We seek the pressure that brings the minimum direct gap of H5C9SClO (P-1) to 1.17 eV, within 0.01 eV, using LDA calculations in CP2K 2026.2. Structures: relaxed with HSE06+D3 before these calculations. Only the settings 0, 1, 2, 3 and 4 GPa are available for calculation.

Starting at 0 GPa: 1.28 eV. Since the first run already sat at an end of the range and came out too high, every remaining candidate lies on one side of it. Next: 1 GPa. Result: 1.22 eV. The last two runs, joined by a straight line, put the target near 1.8 GPa. Run at 2 GPa, the closest available: 1.18 eV. The target is 1.17 eV, and this result is within the tolerance. Total: three runs.